## A search of crystals of space group R-3m for a given volume per atom

The question to be answered is which of 13 crystals of space group R-3m has a volume per atom of 9.0 Å³, within 0.6 Å³. The volume per atom is calculated for one candidate at a time with MACE-MPA-0 in MACE 0.3.16. The search is guided by the mean atomic mass, which is known for each candidate and given in the table below.

```
candidate   mean atomic mass (u)
VW                        117.39
Ga2HgPb2O6                 77.31
Zn2Cd3O5                   54.80
CaLa2HfZn4                 94.74
NiAuO2                     71.92
GaN                        41.87
BaPb3                     189.73
TaCu                      122.25
Y3GaN4                     49.06
MgSiN2                     20.10
MgIn2N2                    56.39
Zr2CO                      52.61
LiInTe2                    94.24
```

The selection is guided by earlier results for crystals of space group R-3m, in which a higher mean atomic mass mostly accompanies a larger volume per atom. For TaCu, taken first, the volume per atom comes out as 15.3 Å³. As the result is too high, Ga2HgPb2O6 is taken next, its mean atomic mass of 77.31 u being lower. The calculation gives 17.7 Å³. The outcome for Ga2HgPb2O6 moves away from the target, so the mean atomic mass is seen to be an imperfect guide. The search is continued with the remaining candidates. Since the result exceeds the target, the next candidate should have a lower mean atomic mass. MgSiN2 is chosen (20.10 u), and 8.7 Å³ is obtained. Since the target of 9.0 Å³ is met within the tolerance, this crystal is taken as the answer.